The task is to find, among 11 crystals of three elements, one with an elastic constant C11 of 245.3 GPa to within 10.0 GPa. I run SevenNet-0 in SevenNet 0.13.0 for one candidate after another.

Earlier calculations provide the volume per atom for all candidates, as follows.

| candidate | structure | volume per atom (Å³) |
|---|---|---|
| TiNbAl2 | I-4m2 | 16.74 |
| BaZrN2 | R-3m | 16.27 |
| KAlTe2 | P3m1 | 39.68 |
| Sc2ZnO4 | spinel | 12.28 |
| TaCo2Cu | P4/mmm | 12.32 |
| K5NaTe3 | P-62m | 43.70 |
| AlCo2W | P4/mmm | 12.61 |
| Ga5InSb6 | R3 | 31.09 |
| Hf3MoN4 | P-6m2 | 11.25 |
| ScTaCo2 | P4/mmm | 14.91 |
| Ta2NbN3 | P3 | 11.60 |

The choice follows what earlier results show for crystals of three elements, namely that the elastic constant C11 tends to fall as the volume per atom rises. For ScTaCo2, the first candidate, the elastic constant C11 comes out as 170.4 GPa. Below the target. A crystal with a smaller volume per atom comes next, Hf3MoN4 with 11.25 Å³, giving 340.2 GPa. A linear estimate from the last two results gives a volume per atom of roughly 13.30 Å³. The closest remaining candidate is AlCo2W (12.61 Å³), which yields 239.2 GPa. With this crystal the search is complete after three runs.